For W3Mo2Si10 (Fmmm), at which strain along [100] under uniaxial stress does the density come to 8.421 g/cm³ within 0.020 g/cm³? This is settled by PET-MAD-S 1.6 calculations in UPET 0.3.1. Runs can only be done at 0, +1.5, +3 and +4.5 %. Nothing in between is available.

Starting at 0 %, the result is 8.520 g/cm³. Current result too high. Physically, stretching a crystal usually lowers its density. That points towards +3 %, which returns 8.314 g/cm³. A straight line through the last two runs reaches the target at about +1.4 %. The nearest setting available is +1.5 %, which gives 8.417 g/cm³. That is near enough to 8.421 g/cm³. Search finished after three runs.